Among 11 crystals of two elements, the one with a longitudinal speed of sound of 7.34 km/s is to be found, to within 0.10 km/s. The candidates are calculated one at a time in UPET with PET-OMat-S.

Before the search is started, the mean atomic mass is known for every candidate, as shown below.

```
candidate	structure	mean atomic mass (u)
RuO2	Pa-3	44
NbSi2	I4/mmm	50
Ga3Ag2	P-3m1	85
CrSi2	I4/mmm	36
RuSi	CsCl type	65
Co3Pd	R-3m	71
MnAl2	fluorite	36
NiS	P4_2/mmc	45
Co2Rh	C2/m	74
RuTe2	Pa-3	119
NiMo	P4/mmm	77
```

From earlier results it is known that, for crystals of two elements, the longitudinal speed of sound is mostly lower when the mean atomic mass is higher. This rule, which is limited to crystals of two elements, is followed here.

A value of 5.59 km/s is obtained for Co3Pd, the first candidate. The result lies below the target. For this reason RuO2 is taken next, as its mean atomic mass is lower (44 u). A value of 7.74 km/s is obtained. The next candidate is chosen with a straight line through the last two results, which meets the target at a mean atomic mass of about 49 u. This is closest to NbSi2 (50 u), which gives 7.27 km/s. This crystal is therefore the one that was looked for, and the search is complete.